So for VAg4O4 (I-4), we're looking for the biaxial strain in the (100) plane where the volume per atom comes out at 14.396 Å³, within 0.008 Å³. The runs are PBEsol, done in Quantum ESPRESSO. We can't pick any setting we like. We can run at -0.5, 0, +0.5 and +1 %, and only there.

First run: −0.5 %. Result: 14.282 Å³.

So far the value is too low. We know that stretching a crystal usually gives it more volume. So the next setting is 0 %. It gives 14.335 Å³.

Put a straight line through those two points. The target sits at roughly +0.58 %. We run +0.5 %, the nearest setting, and get 14.393 Å³.

This one is within the tolerance. So we are finished. It took three runs.